**The share of Ti replaced by Nb at which TiB2 (P6/mmm) attains a given heat capacity at 300 K**

The task is to find the share of Ti replaced by Nb that brings the heat capacity at 300 K of TiB2 (P6/mmm) to 16.5 J/(K·mol of atoms), within 0.1 J/(K·mol of atoms), with PBEsol calculations in VASP 6.6.1. No settings other than 0, 33.3, 66.7 and 100 % were accessible to the calculations.

Starting at 33.3 %, the result is 15.2 J/(K·mol of atoms). This is too low, and a single run does not show which way to go, so a second run is made at 100 %. It gives 16.5 J/(K·mol of atoms). The search thus ends after two runs, the target of 16.5 J/(K·mol of atoms) being met within the tolerance.